This entry records a search over biaxial strain in the (110) plane for BN (zinc blende). The target is a density of 3.403 g/cm³, within 0.009 g/cm³, and each run is a PET-OMat-S calculation in UPET. The available runs cover 0, +1, +2 and +3 % and nothing in between.

The first run, at 0 %, gives 3.468 g/cm³. At this point the value was too high, and it is known that stretching a crystal usually lowers its density. Following that, I tried +1 %, which gave 3.407 g/cm³. That meets the target: at +1 % the value is 3.407 g/cm³, reached after two runs.